This search looked for the share of Ga replaced by Al that brought the band gap of GaInN2 (Cm) to 0.88 eV, within 0.04 eV, using LDA calculations in GPAW. All crystal structures came from an earlier relaxation with PBE. The settings open to the runs were limited to 0, 33.3, 66.7 and 100 %.

The first run, at 0 %, gave 0.36 eV.

Starting from an extreme setting gave a value that was too low. With every remaining setting on one side, 66.7 % was tried next, and the result was 0.89 eV.

This met the target: at 66.7 % the value was 0.89 eV, after two runs in all.

Interpolating between the runs put exactly 0.88 eV at about 65.4 %.